At which share of Li replaced by Na does LiF (rock salt) have an electronic permittivity of 1.98? A deviation of up to 0.01 is accepted. The search uses PBE calculations run in VASP. Calculations can be performed at 0, 25, 75 and 100 % and at no other setting.

Run 1: 75 %. Result: 1.89. This is below the target. A second point is needed to see the trend. It is taken at 0 % and gives 2.05. The last two results define a straight line. It meets the target near 33 %. The next run is at 25 %, the nearest available setting, and gives 1.98. The tolerance is met. The search concludes with three runs in total.